The aim here is to find the pressure at which the band gap of Mg4CdO5 (Immm) comes to 2.38 eV, within 0.01 eV. Each step is a PBEsol calculation run in VASP. Since calculations could be done at 0, 2, 4 and 8 GPa only, the question must be answered among these values.

We begin at 2 GPa and obtain 2.33 eV. We are below the target, but one result is not enough to fix the direction. A run at 8 GPa gives 2.49 eV. Drawing a straight line through the last two results, we expect the target near 3.9 GPa. We therefore run at 4 GPa, the closest available setting, and obtain 2.38 eV. This lies within the tolerance, so 2.38 eV counts as reached after three runs in total.